Target: a minimum direct gap of 2.325 eV, with a tolerance of 0.100 eV, from a pool of 10 crystals of four elements. We calculate candidates one by one with HSE06@PBE in GPAW. We used structures already relaxed with PBE and did not relax them again.

The mean atomic mass of each candidate is already known and listed here.

| candidate | mean atomic mass (u) |
|---|---|
| Cs3BiSbI9 (P3m1) | 134 |
| Li2TaOF5 (P3_1) | 34 |
| HfSiSnO6 (P2) | 47 |
| RbKAu6S4 (Cm) | 120 |
| ZrHfSi2O8 (C222) | 38 |
| AlAgSi2N4 (I-4) | 31 |
| AlBSbP (R3m) | 48 |
| Cs2Pb2I3Cl3 (P-4m2) | 117 |
| Ga5InAsP5 (P3m1) | 58 |
| CsRb3I2Br2 (I4/mmm) | 100 |

Earlier results for crystals of four elements show that those with a higher mean atomic mass mostly have a smaller minimum direct gap. We use this to choose the next candidate.

First up is Li2TaOF5, which gives 6.915 eV.

Above the target, so a higher mean atomic mass is next: Cs3BiSbI9 with 134 u. Result: 2.339 eV.

This is the crystal we were after, found after two runs.